### Target volume per atom for AlIn5P6 (P-4m2): search over strain along [001] under uniaxial stress

The aim is to find the strain along [001] under uniaxial stress at which the volume per atom of AlIn5P6 (P-4m2) reaches 25.216 Å³, within 0.020 Å³. This is determined by calculations with PBE in VASP. Runs can be performed at -2.4, -1.2, 0, +1.2 and +2.4 %, and at no other setting.

Run 1 is made at 0 % and gives 25.402 Å³. It is known that stretching a crystal usually gives it more volume. As the value was too high, the search moved to -1.2 %, and the result was 25.307 Å³. A straight line through the last two runs reaches the target at about -2.3 %. The nearest available setting is -2.4 %, which gives 25.211 Å³. The deviation from the target is within the tolerance. The search therefore ends.